Tuning the density of AlOs (CsCl type) by share of Os replaced by Ru

We search for the share of Os replaced by Ru that brings the density of AlOs (CsCl type) to 10.742 g/cm³. The tolerance is 0.300 g/cm³. All runs use PBEsol in VASP. We can run at 0, 25, 50, 75 and 100 %. No other settings are possible.

A run at 75 % comes first. It gives 9.418 g/cm³. This is too low. One run does not show which way to go. A second run at 50 % gives 10.764 g/cm³. The tolerance is met, so the search ends. It took two runs in total. By interpolation, the value would be exactly 10.742 g/cm³ at about 50.4 %.